The search is among 10 crystals that contain copper. The target is a maximum zone-centre phonon frequency without LO shift of 143.7 cm⁻¹, within 20.0 cm⁻¹. Calculations are made singly, with MACE-MPA-0 in MACE 0.3.16. Earlier calculations give the following values of mean nearest-neighbour distance for the candidates.

```
candidate          mean nearest-neighbour distance (Å)
In2Cu (I4/mcm)                                    2.81
YCu3Au2O6 (C2/m)                                  1.89
CuMo (P4/mmm)                                     2.60
LiCuSi2 (Cmcm)                                    2.46
Cu2Mo (P6/mmm)                                    2.47
Co2NiCu2 (Immm)                                   2.49
Zn5CuO6 (P31m)                                    2.00
Cu3Pd3Sn2 (Pmm2)                                  2.74
NiCu3Ag2Sn2 (R3m)                                 2.65
CdCu3SiSnO8 (R3m)                                 1.89
```

The choice is guided by earlier results for crystals that contain copper. In these, a larger mean nearest-neighbour distance mostly went with a lower maximum zone-centre phonon frequency without LO shift. The first choice is Cu3Pd3Sn2, with a result of 192.1 cm⁻¹. The value is too high. The next candidate, In2Cu, has a larger mean nearest-neighbour distance (2.81 Å). For it, 151.8 cm⁻¹ is obtained. The target of 143.7 cm⁻¹ is met by this crystal. The search stops here.